Which thickness of a film with (311) faces gives Cu (fcc) a mean nearest-neighbour distance of 2.455 Å, within 0.002 Å? Runs with PET-MAD-S 1.6 in UPET settle it. The available settings are 4.3, 7.5, 10.8 and 14 Å, and no others can be run.

First run: 10.8 Å, result 2.472 Å.

The result is too high, and a single run cannot tell which way to move. At 4.3 Å it is 2.440 Å.

The target lies between the results at 4.3 Å and 10.8 Å. The next run, at 7.5 Å between them, gives 2.455 Å.

This is within the tolerance of the target, so the search ends.

The table gives every run from this text in the order it was made.

```
thickness (Å)	mean nearest-neighbour distance (Å)
10.8	2.472
4.3	2.440
7.5	2.455
```